We want the biaxial strain in the (001) plane at which ZnCu2SiTe4 (I-42m) has a volume per atom of 27.491 Å³, within 0.020 Å³. The calculations for this are done with SevenNet-l3i5 in SevenNet 0.13.0. We can only run the calculations at the following settings: 0, +0.8, +1.6 and +2.4 %. Values in between are not available.

The first run, at 0 %, gives 27.156 Å³. The value so far is too low. Since stretching a crystal usually gives it more volume, the next run uses +0.8 %, and it gives 27.323 Å³. A straight line through the last two runs reaches the target at about +1.60 %. The nearest setting available is +1.6 %, and it gives 27.479 Å³. We have hit the target of 27.491 Å³ closely enough, so no more runs are needed. In total the search took three runs.